# Setting the minimum optical phonon frequency of TiCu (P4/nmm) by shear strain between [100] and [001]

This memo tracks a search on TiCu (P4/nmm). The shear strain between [100] and [001] is varied until the minimum optical phonon frequency is 180.61 cm⁻¹ within 0.60 cm⁻¹. All runs use PBEsol in the unnamed plane-wave code. We can run at 0, +1.5, +3 and +4.5 % and at no other setting.

Run 1 at +3 % gives 176.35 cm⁻¹.

Below target. We try +1.5 % to learn which way to move. It gives 180.98 cm⁻¹.

That meets the target of 180.61 cm⁻¹ within the tolerance. No further runs are needed.

Interpolated estimate for exactly 180.61 cm⁻¹: about +1.62 %.